At which biaxial strain in its plane does the density of states near the Fermi level of TaWS4 (single layer) come to 0.386 states/eV per atom, within 0.005 states/eV per atom? The search answers this with PBE calculations in GPAW. Calculations are available only at -3, -1.5, 0, +1.5 and +3 %.

At 0 %, the first run gives 0.408 states/eV per atom. The target is lower than this. To learn which way to go, a second run is made at -1.5 %. It yields 0.439 states/eV per atom. A straight line through the last two runs reaches the target at about +1.1 %. The nearest available setting is +1.5 %. It gives 0.388 states/eV per atom. The tolerance is met. The search took three runs in total.